We are looking for a crystal among 12 crystals of space group P4/mmm whose density of states near the Fermi level is 0.247 states/eV per atom to within 0.030 states/eV per atom. The density of states near the Fermi level is calculated for one candidate after another, using WC in SIESTA. Keep in mind that a different method, PBEsol, was used to relax the crystal structures before these calculations were done. For each candidate we already know the mean atomic mass, as the following table shows.

```
candidate  mean atomic mass (u)
La2CoSiO6                    46
Ca2TiFeO6                    28
Fe5Co4Ni                     57
FeHgPb2O4                    92
Mg6AgAu                      56
Fe3Co2Pd                     65
Ba2TiFeO6                    47
TaCo2Rh                     100
Sr2TiFeO6                    37
Nb2CuRu                      88
ZrTi2PbO6                    49
Ti2CuRu                      65
```

A useful guide here comes from earlier results for crystals of space group P4/mmm. In these, a higher mean atomic mass is mostly found together with a higher density of states near the Fermi level, and we chose candidates accordingly. First we calculate Sr2TiFeO6, which gives 0.168 states/eV per atom. That lies below the target, so we move to La2CoSiO6, which has a higher mean atomic mass of 46 u. The calculation gives 0.264 states/eV per atom. With this result the crystal meets the requirement, and the search stops.